# Search for the pressure that gives Bi (R-3m) the wanted lattice parameter a

For Bi (R-3m), the pressure was sought at which the calculated lattice parameter a equals 4.549 Å within 0.006 Å. All runs used PBE in VASP. Runs are restricted to 0, 1.5, 3, 4.5 and 6 GPa.

Starting at 0 GPa, the calculation yields 4.585 Å.

It is known that pressure usually shortens the lattice parameters. With the current value too high, 3 GPa is chosen next and yields 4.519 Å.

A linear estimate from the last two points puts the target near 1.6 GPa, so the next run is at 1.5 GPa, the closest available setting. It yields 4.550 Å.

This lies within the tolerance, so the search ends here.